### Search over biaxial strain in the (001) plane for a chosen density of BaSr2Hf4PbO12 (I4/mmm)

The density of BaSr2Hf4PbO12 (I4/mmm) depends on the biaxial strain in the (001) plane, and PBE runs in VASP are used to find where it reaches 8.310 g/cm³, within 0.009 g/cm³. The workflow accepts -0.5, 0, +0.5 and +1 % as settings and no others.

Starting at 0 %, the run returns 8.248 g/cm³.

It is known that stretching a crystal usually lowers its density. As the value so far is too low, -0.5 % is the appropriate next setting. It yields 8.311 g/cm³.

This value is close enough to the target, and the search stops here.

Interpolation between the runs places the exact value of 8.310 g/cm³ at about -0.492 %.